Target: a mean nearest-neighbour distance of 2.01 Å, within 0.03 Å. Candidates: 11 crystals of four elements. Each is calculated in turn with LDA in CP2K. Candidates with their known mean atomic mass:

```
candidate     structure  mean atomic mass (u)
AlGaPN              R3m                 35.42
Cd6Te2Se3S         C2/m                 99.89
AlGaSbAs     I2_12_12_1                 73.35
Mo2TeSe2S          P3m1                 84.92
GaGe2BiTe5         P3m1                118.00
Ge4Sn2TeSe5          P1                 87.53
Cs2LaAgCl6        Fm-3m                 72.53
Ga2In4AsP5           Cm                 69.04
Si2Ge3Sn2C         Cmm2                 65.44
Al2CuGeS5          P3m1                 38.94
Cs2CdPbF6          R-3m                 69.94
```

In earlier results for crystals of four elements, mean atomic mass and mean nearest-neighbour distance mostly rise together. A candidate with a higher mean atomic mass is therefore expected to have a larger mean nearest-neighbour distance. First: Mo2TeSe2S. Result: 2.51 Å. The result exceeds the target, so a crystal with a lower mean atomic mass follows. Al2CuGeS5, with 38.94 u, gives 2.38 Å. Above the target. AlGaPN has a lower mean atomic mass, 35.42 u, and gives 2.02 Å. The result lies within the tolerance, so this is the crystal being sought.